Goal: a volume per atom of 25.0 Å³ ± 0.5 Å³ among 9 crystals that contain calcium. Candidates are calculated one by one (PBE, the unnamed code). Candidates with their known mean atomic mass:

| candidate | structure | mean atomic mass (u) |
|---|---|---|
| Ca3Fe | Cu3Au type | 44.0 |
| CaAu4 | Cmmm | 165.6 |
| Ca2Al2O | P6/mmm | 30.0 |
| BaCaSe3 | P6_3/mmc | 82.9 |
| Ca9Mg2Si5 | P1 | 34.4 |
| CaSn2 | I4/mmm | 92.5 |
| Ca3P | Cu3Au type | 37.8 |
| Ba2CaVC6N6 | Fm-3m | 32.6 |
| Ca7Ge | Fm-3m | 44.1 |

Among crystals that contain calcium, a higher mean atomic mass has mostly gone with a larger volume per atom in earlier results, and the choice follows this.

The first candidate is CaAu4, with a volume per atom of 31.6 Å³.

To come down, the search turns to a lower mean atomic mass: CaSn2 (mean atomic mass 92.5 u) yields 29.0 Å³.

The result is too high. Ca7Ge, with the lower mean atomic mass of 44.1 u, follows and gives 36.4 Å³.

Ca7Ge moves away from the target, so mean atomic mass is not the only factor. Continuing. To come down, the search turns to a lower mean atomic mass: Ca2Al2O (mean atomic mass 30.0 u) yields 24.9 Å³.

This crystal is therefore the answer, found after four runs.